Which of 10 films with (100) faces that contain selenium has an ionisation energy of 4.5 eV, within 0.1 eV? The ionisation energy is calculated for one candidate at a time with PBEsol in VASP.

For each candidate, the band gap has already been calculated. The values are as follows.

```
candidate,crystal structure,film,band gap (eV)
Cd5TeSe2S2(100),Imm2,4.3 Å,2.0
SnPb2Te2Se(100),Imm2,4.4 Å,0.7
MgCd4Se4S(100),Imm2,8.5 Å,1.5
Pb5TeSe4(100),C2/m,18.9 Å,0.5
Cd2Hg3Te4Se(100),Imm2,9.1 Å,0.9
BiSbSe3(100),Pnma,5.8 Å,0.9
Zn3TeSeS(100),Imm2,4.0 Å,1.9
MnSeO3(100),Pnma,9.0 Å,0.7
SnPb2TeSe2(100),Immm,4.3 Å,0.6
Cd5Te4Se(100),I-4m2,6.8 Å,1.3
```

The choice is guided by earlier results for films with (100) faces that contain selenium, in which a larger band gap is mostly accompanied by a higher ionisation energy.

1. Starting with Cd2Hg3Te4Se(100), one obtains 5.1 eV.
2. The value lies above the target, so Pb5TeSe4(100), whose band gap of 0.5 eV is smaller, is calculated next, giving 4.5 eV.

As the value meets the target of 4.5 eV within the tolerance, the search ends with this crystal.